### Identifying one of the crystals that contain zinc with a specified band gap

Among 9 crystals that contain zinc, a crystal with a band gap of 3.5 eV is sought, within a tolerance of 0.1 eV. Each candidate is calculated in turn, with LDA in VASP. The geometries were not relaxed in these calculations but taken from an earlier relaxation with PBE. For all candidates, the mean atomic mass is available in advance. The values are as follows.

```
candidate  structure  mean atomic mass (u)
ZnTe          P6_3mc                    96
ZnHg2Te3        Imm2                   142
ZnHgSe2         P3m1                   106
TiZn2       P6_3/mmc                    60
ZnS           P6_3mc                    49
MgZnSi2N4       P2_1                    25
Zn2GeO4       spinel                    38
Zn3P2          Pn-3m                    52
BaZnSeO           Pm                    74
```

For crystals that contain zinc, previous results indicate that the band gap is mostly smaller when the mean atomic mass is higher. This is used to order the candidates. Starting with Zn2GeO4, the result was 1.1 eV. As the value is too low, the search moved to a lower mean atomic mass, choosing MgZnSi2N4 (25 u). The calculation gave 3.5 eV. The result matches the target of 3.5 eV, so this is the crystal that was looked for. The search took two runs.